The aim is to find which of 11 crystals that contain oxygen has a shear modulus of 22.6 GPa to within 4.0 GPa. Candidates are taken one at a time and calculated with r2SCAN in the unnamed plane-wave code. Earlier calculations provide the volume per atom of every candidate, as summarized in the following table.

```
candidate  structure  volume per atom (Å³)
Ca6Ge2SO        C2/m                 24.37
HfSi2SnO8       Cmmm                 10.00
BaNbSbO6        P312                 15.81
GaInCu2O4      P-3m1                 12.27
HfO2        I4_1/amd                 14.01
Ba2InOsO6      Fm-3m                 13.97
MgZn3O4         P3m1                 11.81
ScTaPb2O6       Amm2                 13.82
Mn2ZnO6        P-31m                  9.63
BaSrGe2O6     P4/mmm                 11.50
YInO3            R32                 13.71
```

In crystals that contain oxygen, as earlier results show, the shear modulus mostly decreases as the volume per atom becomes larger. This served as our guide in the search.

We start with BaNbSbO6, which gives 38.0 GPa.

The result is above the target. We therefore pick Ca6Ge2SO, whose volume per atom is larger at 24.37 Å³, and obtain 24.8 GPa.

This is within the tolerance of the target value, so this crystal is the one we wanted and no further candidates need to be checked.